At which shear strain between [001] and [110] does Tl (fcc) have a Fermi velocity of 11.625 ×10⁵ m/s, within 0.010 ×10⁵ m/s? Calculations with PBE in FLEUR provide the answer. The crystal structures used here had been relaxed beforehand with PBEsol. Runs exist for 0, +1.5, +3 and +4.5 % and for no other settings, so the question has to be answered on this grid.

The search begins at +4.5 %, where the value is 11.596 ×10⁵ m/s. Since the first run, made at the end of the range, gave a value that was too low, every setting that could raise it lies on the same side. We take +3 % next and find 11.656 ×10⁵ m/s. The search therefore ends without a setting that reaches the target within the tolerance. The results for +3 % and +4.5 %, which sit next to each other in the range, bracket the target of 11.625 ×10⁵ m/s, but both lie outside the tolerance. The best we can report is +4.5 %, with 11.596 ×10⁵ m/s, and a linear interpolation places the target at roughly +3.8 %.